Calculations with G0W0@PBE in ABINIT are made for one candidate after another, to find which of 9 crystals with the cubic perovskite structure has a minimum direct gap of 5.4 eV within 0.2 eV. Structural relaxation had been carried out earlier with PBE, not with the method of these calculations. The following table lists the mean atomic mass of each candidate, which is already known.

```
candidate,mean atomic mass (u)
CsPbCl3,89.29
KTaO3,53.61
NaTaO3,50.39
TlPbI3,158.46
MgHfO3,50.16
CsCdF3,60.46
LiTaO3,47.18
KZnF3,32.29
RbPbBr3,106.48
```

Among crystals with the cubic perovskite structure, a higher mean atomic mass has in earlier results mostly gone with a smaller minimum direct gap. The search makes use of this.

1. The first candidate is KZnF3, whose minimum direct gap comes out as 8.4 eV.
2. Since the result is too high, CsPbCl3 is chosen next for its higher mean atomic mass of 89.29 u. The result is 3.5 eV.
3. A straight line through the last two results puts the target at a mean atomic mass of about 67.19 u. Of the candidates left, CsCdF3 comes nearest (60.46 u), and it gives 7.1 eV.

The search ends here without a match. On the results so far and the rule guiding the search, the sought crystal should have a mean atomic mass between 60.46 u and 89.29 u, but none of the untried candidates falls in that range. The nearest result was that of CsCdF3, at 7.1 eV.